Task: among 10 crystals of space group Cm, find one with an effective hole mass of 1.0 mₑ (tolerance 0.1 mₑ). Method: PBE, in VASP 6.6.1, one candidate per run. The minimum direct gap of each candidate is known from earlier calculations:

| candidate | minimum direct gap (eV) |
|---|---|
| Y2ScBN4 | 1.71 |
| Zn2Cd3HgTe6 | 0.30 |
| Si7SnC8 | 1.66 |
| Al4Ga4As3P5 | 1.31 |
| Al3GaIn2As6 | 0.50 |
| Zn3SeS2 | 1.62 |
| Sc3Zn2GaO8 | 2.65 |
| ScAl2GaN4 | 3.15 |
| Al5GaP6 | 2.01 |
| Sc2InBN4 | 0.78 |

The choice is guided by earlier results for crystals of space group Cm, in which those with a larger minimum direct gap mostly also have a larger effective hole mass.

First candidate: Y2ScBN4, with an effective hole mass of 1.8 mₑ. Since the last result is too high, the next candidate has a smaller minimum direct gap: Sc2InBN4, at 0.78 eV, giving 1.0 mₑ. This meets the target of 1.0 mₑ, so the search ends with this crystal.